# Setting the in-plane stress of Li6WSiTe8 (P-42m) by varying the biaxial strain in the (001) plane

At which biaxial strain in the (001) plane does the in-plane stress of Li6WSiTe8 (P-42m) reach -0.29 GPa, within 0.03 GPa? Runs with PET-MAD-S 1.6 in UPET answer this. The available settings are -1.6, -0.8, +0.8 and +1.6 %. No other setting can be run.

A first run at +1.6 % yields 0.27 GPa. It is known that more stretching needs more tensile stress. Because the current value is too high, the next run used +0.8 % and obtained 0.13 GPa. A linear estimate puts the target at roughly -1.60 %, so the next run is at -1.6 %, the closest setting. It gives -0.28 GPa. At -1.6 %, the value of -0.28 GPa meets the target of -0.29 GPa, after three runs in all.